Among 11 crystals of the NiAs type, a crystal is sought whose density of states near the Fermi level is 0.277 states/eV per atom ± 0.010 states/eV per atom. Candidates are calculated one by one with optB86b-vdW in VASP.

Earlier calculations give the following values of volume per atom for the candidates.

| candidate | volume per atom (Å³) |
|---|---|
| AuSn | 23.2 |
| ZrN | 12.0 |
| TaSi | 15.9 |
| InSn | 29.2 |
| NbN | 10.6 |
| ZrTe | 23.7 |
| NiSn | 17.2 |
| InS | 22.6 |
| SiSn | 22.6 |
| SiC | 8.5 |
| SiPb | 25.1 |

Among crystals of the NiAs type, a larger volume per atom has in earlier results mostly gone with a higher density of states near the Fermi level. The choice of candidates follows this rule.

Starting with SiPb, the calculated density of states near the Fermi level is 0.582 states/eV per atom. The result exceeds the target. The next candidate has a smaller volume per atom: ZrN (12.0 Å³), giving 0.273 states/eV per atom. With this result the crystal matches the target of 0.277 states/eV per atom within the tolerance, and the search stops.